At which pressure does the mean nearest-neighbour distance of SnTe (rock salt) reach 3.134 Å, within 0.002 Å? We answer this with r2SCAN calculations in GPAW 26.7.0. The calculations can be set up for the following settings and no others: 0, 0.5, 1, 1.5 and 2 GPa.

We start at 0 GPa and obtain 3.179 Å. It is known that pressure usually brings the atoms closer together. The value so far is too high, so the next run uses 0.5 GPa, with a result of 3.167 Å. The linear estimate from the last two runs is about 1.87 GPa. We use the closest setting, 2 GPa, and get 3.135 Å. This meets the target of 3.134 Å within the tolerance, and the search stops.